To find which of 11 crystals that contain gallium has a mean nearest-neighbour distance within 0.03 Å of 2.18 Å, I calculated the candidates in turn with PBEsol, using SIESTA.

The table below gives the mean atomic mass of each candidate, known before the search.

| candidate | structure | mean atomic mass (u) |
|---|---|---|
| Y2GaInN4 | I-4m2 | 52.30 |
| Ga3InAs2N2 | Fmm2 | 62.73 |
| AlGaSbAs | Cm | 73.35 |
| Al2Ga3Sb2As2P | Cm | 68.75 |
| CrGa4 | Im-3m | 66.18 |
| GaCd2AgO4 | Aem2 | 58.30 |
| Ga2CuAgSe4 | I-4 | 78.34 |
| GaIn3Te4 | I-42m | 115.57 |
| Ta2GaMo | Heusler | 131.89 |
| Al5Ga3C2O8 | P1 | 27.56 |
| LuAl2GaO6 | P4/mmm | 39.47 |

Earlier results for crystals that contain gallium show that those with a higher mean atomic mass mostly have a larger mean nearest-neighbour distance, so I used that to guide my choice.

For CrGa4, my first calculation, I got 2.43 Å. Too high. Next I took LuAl2GaO6, whose mean atomic mass is lower (39.47 u), and got 1.98 Å. A linear estimate from the two latest results gives a mean atomic mass near 51.34 u. I picked Y2GaInN4, whose mean atomic mass of 52.30 u is closest, and found 2.19 Å. That makes this the crystal I was after, matching 2.18 Å closely enough.